**Looking through crystals of space group C2 for a set value of formation energy**

Our target is a formation energy of -1.7996 eV/atom, within 0.1000 eV/atom, among 13 crystals of space group C2. The formation energy is calculated one crystal at a time with MACE-MPA-0 in MACE.

Here are the candidates with their known mean atomic mass:

| candidate | mean atomic mass (u) |
|---|---|
| SiGe5Sn2Pb2 | 104 |
| KLiTaNbO6 | 42 |
| W3Si5Ge | 85 |
| Mg2SiSnN4 | 31 |
| Co3W2Mo3 | 104 |
| GeO2 | 35 |
| AlAgAs2P2 | 58 |
| La3Y3Nb2O14 | 50 |
| LaY2ScSi4O14 | 32 |
| AlGaCu2Te2Se2 | 80 |
| In4B2Sb3As3 | 89 |
| K2TaNbO6 | 45 |
| Al2Ga4SbAs4P | 65 |

For crystals of space group C2, earlier results suggest a simple rule: a higher mean atomic mass mostly means a higher formation energy. We follow it here. Starting with Al2Ga4SbAs4P, we get -0.3654 eV/atom. Since the result is above the target, we pick GeO2, with a lower mean atomic mass of 35 u. Result: -1.7639 eV/atom. So this is the crystal we wanted, and the search ends here.